The search concerns 11 crystals of two elements, of which one with a volume per atom of 11.62 Å³ (within 0.70 Å³) is wanted. Each volume per atom is calculated separately with PBE in VASP 6.6.1.

Each candidate is listed below with its mean atomic mass, known in advance.

```
candidate             mean atomic mass (u)
B3N (P-6m2)                          11.61
BiSe4 (P4mm)                        104.97
LaBi (rock salt)                    173.94
As2O (Immm)                          55.28
AlW3 (ReO3 type)                    144.63
ZrRu (CsCl type)                     96.15
Ag2B3 (R-3m)                         49.63
Ti3Se (Fm-3m)                        55.64
In2Au3 (P-3m1)                      164.11
Si13C3 (Cm)                          25.07
Ga2Se (antifluorite)                 72.81
```

The choice is guided by earlier results for crystals of two elements, in which those with a higher mean atomic mass mostly have a larger volume per atom.

Si13C3 is calculated first and yields 16.35 Å³.

The value lies above the target. The next candidate, B3N, has a lower mean atomic mass (11.61 u) and yields 11.29 Å³.

With this result, the search is concluded. This crystal meets the target.